**Searching crystals that contain magnesium for a target Young's modulus**

We search 10 crystals that contain magnesium for a Young's modulus of 62 GPa, within 4 GPa, calculating one candidate at a time with MACE-MPA-0 in MACE 0.3.16.

The table below collects the volume per atom of each candidate, as earlier calculations give it.

| candidate | structure | volume per atom (Å³) |
|---|---|---|
| Mg4SiGeO8 | I-4 | 12.15 |
| Mg2ZrSnO6 | P4/mmm | 13.62 |
| MgZn3Cd3O7 | Cm | 14.13 |
| Mg3Zn2HgO6 | Cm | 13.12 |
| MgPb2Se2S | Immm | 26.42 |
| MgZn5O6 | C2 | 12.37 |
| Mg3ZnCd2O6 | Cm | 13.65 |
| MgCu3O4 | P3m1 | 11.78 |
| Mg2HfSiO6 | Cc | 11.64 |
| Mg2ZnCd3O6 | C2/m | 11.67 |

Earlier results for crystals that contain magnesium show that those with a larger volume per atom mostly have a lower Young's modulus. We use that to pick which candidate to try.

We start with MgZn5O6, and its Young's modulus comes out at 115 GPa. Since we're above the target, we try MgZn3Cd3O7, with its larger volume per atom of 14.13 Å³. It gives 80 GPa. The result is above the target, so we go for a larger volume per atom. With MgPb2Se2S, at 26.42 Å³, we get 60 GPa. That is the one we want, so we stop the search after three runs.